# A target bulk modulus among crystals of space group Fmm2

This section searches 13 crystals of space group Fmm2 for one with a bulk modulus of 137 GPa, to within 2 GPa. Candidates are calculated one at a time with PBEsol in VASP 6.6.1. For each candidate, the volume per atom is already known from earlier calculations. These values are listed below.

| candidate | volume per atom (Å³) |
|---|---|
| AlCu2Sn3 | 18.9 |
| In2AuSn2 | 23.9 |
| Na4Mg2SeS3 | 25.3 |
| CsRbPt3S4 | 25.7 |
| Si3Ge | 21.8 |
| Sc2Ag2TeSe3 | 28.0 |
| Si3Sn | 24.5 |
| Al2GaInSb2As2 | 27.1 |
| Mg2Hg2SeS3 | 24.8 |
| Al2B2P3N | 13.4 |
| AlGaIn2As2P2 | 24.0 |
| Al2Ga2Sb3As | 27.3 |
| Si3Pb | 25.6 |

Among crystals of space group Fmm2, earlier results show that those with a larger volume per atom mostly have a lower bulk modulus. This trend guided the choice of candidates.

Starting with AlGaIn2As2P2, the calculated bulk modulus is 69 GPa. The value falls short of the target, and the search therefore moves to a smaller volume per atom. For Al2B2P3N, with a volume per atom of 13.4 Å³, the result is 138 GPa. The result agrees with the target of 137 GPa within the tolerance, and the search among the crystals ends here.